Minimum direct gap among films that contain arsenic

Our aim was to find a candidate among 9 films that contain arsenic with a minimum direct gap within 0.03 eV of 1.27 eV. The calculations were done one crystal at a time in GPAW 26.7.0 with PBEsol.

From earlier calculations we already know the mean nearest-neighbour distance for every candidate. These values are shown here:

```
candidate          crystal structure    film  mean nearest-neighbour distance (Å)
Ga2InSbAs2(11-20)               P3m1   4.2 Å                               2.4850
MgGeAs2(110)                   I-42d  10.6 Å                               2.4519
AlGaInAs3(010)                  Imm2   8.2 Å                               2.4812
Ga3In2As5(100)                    C2  13.9 Å                               2.5203
K4ZnAsP(11-20)                   R3m  14.1 Å                               2.7927
Na3AsS4(001)                   I-43m  14.0 Å                               2.4341
AlGa2As3(11-20)                 P3m1   4.0 Å                               2.4070
GaInAs2(010)                      Cm  10.4 Å                               2.4996
AlGa2Sb2As(11-20)               P3m1   8.5 Å                               2.5479
```

To pick candidates, we used a trend from earlier results for films that contain arsenic. There, a larger mean nearest-neighbour distance mostly comes with a smaller minimum direct gap.

1. The first candidate is MgGeAs2(110), and its minimum direct gap comes out as 0.89 eV.
2. Since this is too low, the next candidate should have a smaller mean nearest-neighbour distance. We chose AlGa2As3(11-20) (2.4070 Å) and got 1.76 eV.
3. From a straight line through the last two results, the target lies at a mean nearest-neighbour distance of about 2.4323 Å. The nearest candidate left is Na3AsS4(001), with 2.4341 Å, giving 1.63 eV.

We made three runs in total and did not find the crystal we were after. From what we have seen so far, and following the rule that guided the search, its mean nearest-neighbour distance should be somewhere between 2.4341 Å and 2.4519 Å. Unfortunately, no candidate we have not tried yet lies between those two values. The best we managed was 1.63 eV, for Na3AsS4(001).